The aim is to find which of 10 crystals that contain oxygen has a band gap of 2.00 eV, to within 0.20 eV. The band gap is calculated for one candidate at a time with PBE+D4 in the unnamed plane-wave code.

For each candidate, the mean atomic mass is known in advance:

```
candidate         mean atomic mass (u)
Ga2O3 (corundum)                  37.5
Al2O3 (C2/m)                      20.4
BeSO4 (I-4)                       17.5
SiO2 (P4_12_12)                   20.0
NiO (rock salt)                   37.3
SrO2 (I4/mmm)                     39.9
AgO (CsCl type)                   61.9
SnO (rock salt)                   67.4
CdAl2O4 (spinel)                  32.9
ZnSnO3 (R3c)                      46.4
```

Earlier results for crystals that contain oxygen show that those with a higher mean atomic mass mostly have a smaller band gap, which guides the choice of candidate.

The first candidate is SnO, with a band gap of 1.05 eV.

As the result is too low, the search moves to a lower mean atomic mass, choosing AgO (61.9 u). This gives 0.00 eV.

Contrary to the rule of thumb, AgO takes the value further from the target. Evidently the mean atomic mass is not the only factor. As the result is too low, the search moves to a lower mean atomic mass, choosing ZnSnO3 (46.4 u). This gives 1.24 eV.

A straight line through the last two results puts the target at a mean atomic mass of about 36.9 u. Of the candidates left, NiO comes nearest (37.3 u), and it gives 2.06 eV.

With this result the crystal sought has been found, and the search ends.